The 13 crystals that contain thallium are searched for an effective electron mass of 0.32 mₑ, within 0.01 mₑ, by calculating one candidate at a time with r2SCAN in VASP.

The table lists the minimum direct gap of each candidate, as obtained in earlier calculations.

```
candidate    structure  minimum direct gap (eV)
Tl2SnBiAsS6         P3                     1.41
TlBiSe2           R-3m                     0.46
NaTlO           P6_3mc                     1.98
TlSbF8            Amm2                     2.18
KTlBr2           P-3m1                     3.71
CsTlF3           Fm-3m                     2.99
LaTlTe2           R-3m                     2.08
NaTlCl3          Fm-3m                     1.66
GaTlS2          I4/mcm                     1.04
KTlCl2           P-3m1                     4.18
TlPbI3            Pnma                     2.83
Tl2SnBr6         Fm-3m                     1.54
CsTlICl           P4mm                     3.07
```

Among crystals that contain thallium, those with a larger minimum direct gap have mostly had a larger effective electron mass in earlier results, and the choice of candidates follows this. The first candidate is KTlCl2, with an effective electron mass of 0.47 mₑ. The result is too high, so CsTlICl follows, with a smaller minimum direct gap of 3.07 eV. It yields 0.39 mₑ. The last two results, joined by a straight line, reach the target at a minimum direct gap of about 2.10 eV. Of the remaining crystals, LaTlTe2 with 2.08 eV is closest. It gives 0.78 mₑ. With LaTlTe2, the result moves away from the target despite its minimum direct gap. The search proceeds. Since the value is too high, the search moves to a smaller minimum direct gap: TlBiSe2 (0.46 eV), giving 0.13 mₑ. A straight line through the last two results puts the target at a minimum direct gap of about 0.93 eV. Of those left, GaTlS2 comes nearest (1.04 eV) and gives 0.32 mₑ. This crystal meets the target 0.32 mₑ within the tolerance and ends the search after five runs.